**Screening crystals that contain mercury by band gap**

The aim is to find, among 10 crystals that contain mercury, one with a band gap of 0.717 eV, give or take 0.040 eV. Candidates are calculated one by one with HISS+SOC in the unnamed plane-wave code. The structures used here had been relaxed beforehand with a different method, r2SCAN.

Here is the mean atomic mass of every candidate, which is known beforehand.

```
candidate      structure  mean atomic mass (u)
Cu2HgGeTeSeS2         Cm                 83.88
Hg2Pb2TeSe3         Fmm2                147.51
Ag2HgGeSe4         I-42m                100.61
HgPbTe2            P-4m2                165.75
Mg2Cd2HgTe5          R3m                111.20
HgPbTeSe            Pmm2                153.59
HgPbSe2            P-4m2                141.43
Cu2HgSiTeSeS2         Cm                 78.31
HgS               P6_3mc                116.33
Hg2Pb2Te3Se         Fmm2                159.67
```

Among crystals that contain mercury, a higher mean atomic mass has mostly gone with a smaller band gap in earlier results. That is used here to pick candidates. We start with Hg2Pb2Te3Se. Its band gap comes out at 0.394 eV. Below target. Next is HgPbSe2, chosen for its lower mean atomic mass (141.43 u), and it gives 0.791 eV. Using a linear estimate, a mean atomic mass of about 144.83 u should hit the target. The best match left is Hg2Pb2TeSe3, with 147.51 u, and its result is 0.685 eV. That is a match, which ends the search after three runs.